### K2SnCl6 (Fm-3m): strain along [110] under uniaxial stress needed for a chosen mean nearest-neighbour distance

For K2SnCl6 (Fm-3m), the strain along [110] under uniaxial stress is varied until the mean nearest-neighbour distance is 2.656 Å within 0.001 Å. Each run is a PBEsol calculation in GPAW. The settings open to us are limited to -2.25, -1.5, -0.75 and 0 %.

First run at 0 % gives 2.675 Å. Stretching a crystal usually moves its atoms apart. With the current value too high, that points to −0.75 %, which gives 2.669 Å. Following a straight line through the last two runs, about −2.38 % should hit the target. At −2.25 %, the nearest setting available, the result is 2.656 Å. The search ends with this run, as the result lies within the tolerance.